Goal: among 14 crystals that contain nickel, one with a density of 9.901 g/cm³, within 0.200 g/cm³. Candidates run one by one with LDA in CP2K.

Mean atomic mass is known for all candidates and listed here:

| candidate | mean atomic mass (u) |
|---|---|
| In2Ni3Cu3 (Pmm2) | 75 |
| MgNi3C (Pm-3m) | 42 |
| Ni3Sn2S2 (R-3m) | 68 |
| TlNi2S2 (I4/mmm) | 77 |
| In2NiCu2Ag3 (R3m) | 92 |
| NiCu2Hg (P4/mmm) | 97 |
| Al2Ni (P-3m1) | 38 |
| NiS2 (Pa-3) | 41 |
| FeNiB2 (Pmc2_1) | 34 |
| NaYNi4Si2 (P-6m2) | 50 |
| MgNi (CsCl type) | 41 |
| CoNi3Si4 (R3) | 43 |
| NiSe (rock salt) | 69 |
| Ni3P3TeCl3 (R3) | 50 |

Earlier results for crystals that contain nickel show that those with a higher mean atomic mass mostly have a higher density. This guides the choice. Run 1 is NaYNi4Si2, with density at 5.408 g/cm³. That is too low, so the next candidate has a higher mean atomic mass: In2NiCu2Ag3, with 92 u. It gives 10.078 g/cm³. This crystal lies within tolerance of the target, and the search is complete.